### Selecting by band gap from a set of crystals of space group P6_3/mmc

Which of 12 crystals of space group P6_3/mmc has a band gap of 3.509 eV, within 0.100 eV? The band gap is calculated with r2SCAN in GPAW 26.7.0, one candidate at a time. The crystal structures used here had been relaxed beforehand with PBEsol. To guide the search, we use the mean atomic mass of each candidate, which is already available:

| candidate | mean atomic mass (u) |
|---|---|
| Ca3ReH7 | 28 |
| C | 12 |
| HfW3C2 | 126 |
| CoSi | 44 |
| Rb3As | 83 |
| AlP | 29 |
| Na3As | 36 |
| AgBiO2 | 87 |
| InCuO2 | 53 |
| Ti2TaAlC2 | 55 |
| K3As | 48 |
| SiO2 | 20 |

Since earlier results for crystals of space group P6_3/mmc show the band gap mostly falling as the mean atomic mass rises, we choose candidates with this in mind.

A calculation for HfW3C2 comes first and yields 0.000 eV.

Since the value is too low, we look for a lower mean atomic mass. Ti2TaAlC2, at 55 u, gives 0.000 eV.

The result is below the target. The next candidate should have a lower mean atomic mass, so we take C (12 u) and obtain 3.554 eV.

This crystal meets the requirement, and we stop here after three runs.